**Search over biaxial strain in the (10-10) plane for the volume per atom of Ti (hcp)**

Goal: find the biaxial strain in the (10-10) plane at which Ti (hcp) has a volume per atom of 17.306 Å³, within 0.050 Å³. We use HISS calculations in the unnamed code. The data set covers -2.4, -1.2, 0, +1.2 and +2.4 % and no other settings.

First run: at 0 %, 17.086 Å³. So far the result is too low. We know that stretching a crystal usually gives it more volume. This points to +1.2 %, which gives 17.341 Å³. This matches the target of 17.306 Å³ within the tolerance. The search stops after two runs. The runs can be interpolated. This puts exactly 17.306 Å³ at about +1.04 %.